For In4NiCu7 (P-3m1), the aim is a change in volume per atom of −9.78 %, within 0.30 %. The question is what pressure gets there, and r2SCAN calculations in VASP 6.6.1 answer it. Not every setting is open to calculation. Runs can be carried out at 4, 8, 12 and 16 GPa only.

The search opens at 4 GPa, with a result of −3.03 %. With the first run at a limit of the range and its value too high, the remaining candidates all lie on one side. Trying 12 GPa next gives −7.73 %. By a linear estimate from the last two runs, the target lies near 15.5 GPa. The run at 16 GPa, the nearest setting available, gives −9.75 %. That is within the tolerance, so the search ends after three runs.

Laid out in order, the runs described above look like this.

```
pressure (GPa)  change in volume (%)
4                              −3.03
12                             −7.73
16                             −9.75
```